Sought: which of 10 crystals of space group I-4 has a band gap of 2.74 eV, within 0.20 eV. The band gap is calculated with HSE06@PBE in GPAW 26.7.0, one candidate at a time. The geometries used here come from an earlier relaxation with PBEsol.

The mean atomic mass of each candidate is already known and is listed below.

```
candidate,mean atomic mass (u)
BNO4,15
AlGa4Sb5,91
MgAl2GeN4,26
MgGa2GeN4,37
CdGePbS4,74
BaMo2PbO8,55
RbLaAu4O8,81
MgIn2GeN4,48
SiPbO4,50
GaPO4,27
```

Previous results for crystals of space group I-4 indicate that a higher mean atomic mass mostly comes with a smaller band gap. Candidates were chosen with this in mind. BaMo2PbO8 is calculated first. Its band gap comes out as 4.49 eV. The value lies above the target. A higher mean atomic mass is therefore sought, and CdGePbS4, at 74 u, gives 2.83 eV. This crystal meets the target. The search was completed in two runs.